To find the pressure at which NaLiBrCl (R3m) has a band gap of 7.113 eV (within 0.008 eV), calculations were run with G0W0@PBE using VASP. Before these calculations, all structures were relaxed with a different method, PBE. Within this data set, results can only be looked up at 0, 0.5, 1 and 1.5 GPa.

A first run is made at 0 GPa. It gives 7.000 eV.

The search started at one end of the available settings. That first value is too low, so the remaining candidates all lie on one side, and 1 GPa comes next. Its result is 7.110 eV. With 7.110 eV at 1 GPa, the target of 7.113 eV is reached after two runs.